Selecting one of the crystals of space group P2/m that contain tantalum by its shear modulus

This memo covers a search through 11 crystals of space group P2/m that contain tantalum for a shear modulus of 63 GPa, with a tolerance of 3 GPa. I run EAM calculations in LAMMPS 22 Jul 2025 on one candidate at a time.

For each candidate, the mean nearest-neighbour distance is known from earlier calculations:

| candidate | mean nearest-neighbour distance (Å) |
|---|---|
| Ta7W | 2.82 |
| Ta5W3 | 2.77 |
| TaWMo2 | 2.73 |
| TaW6Mo | 2.73 |
| TaMo7 | 2.73 |
| TaW2Mo | 2.75 |
| TiTa2W3 | 2.77 |
| TaW7 | 2.74 |
| TiTaMo2 | 2.75 |
| TaMo5 | 2.73 |
| TiTa7 | 2.84 |

Earlier results for crystals of space group P2/m that contain tantalum show that those with a larger mean nearest-neighbour distance mostly have a lower shear modulus. This relation guides the choice among the candidates.

I began with TiTaMo2. Its shear modulus comes out as 84 GPa. Since the result is above the target, I picked a crystal with a larger mean nearest-neighbour distance: Ta5W3, at 2.77 Å. It gives 95 GPa. The result for Ta5W3 moved away from the target, against the rule of thumb, so mean nearest-neighbour distance is not the only factor. I continue the search. Since the result is above the target, I picked a crystal with a larger mean nearest-neighbour distance: Ta7W, at 2.82 Å. It gives 76 GPa. That is too high, so the next candidate should have a larger mean nearest-neighbour distance. I chose TiTa7, whose mean nearest-neighbour distance is 2.84 Å. It gives 64 GPa. That matches the target of 63 GPa, and the search ends after four runs.